# Finding the share of Ge replaced by Si that gives Ge (diamond) the wanted volume per atom

For Ge (diamond), I'm looking for the share of Ge replaced by Si that gives a volume per atom of 20.128 Å³ ± 0.100 Å³, using PBEsol in GPAW. The settings we could run are 0, 25, 50, 75 and 100 %. Nothing in between was computed.

Starting point 75 %, result 20.765 Å³.

The value is above the target, but one run says nothing about the slope. A second run at 100 % gives 20.128 Å³.

That meets the target of 20.128 Å³ within the tolerance. The search is finished.